Calculations with Quantum ESPRESSO at the PBEsol level were used to find the pressure for which the longitudinal speed of sound of PbSe (rock salt) lies within 0.02 km/s of 3.59 km/s. Only a fixed set of settings could be run, namely 0, 2, 4 and 6 GPa.

The first run, at 0 GPa, gave 3.36 km/s.
Since the first result, taken at the outermost setting, was too low, only one direction was left to explore. The next run used 2 GPa and returned 3.48 km/s.
From a straight line through the previous two runs, I estimated about 3.8 GPa. The nearest setting available was 4 GPa, where the value came out as 3.60 km/s.
The result meets the target of 3.59 km/s within the tolerance, which ended the search after three runs.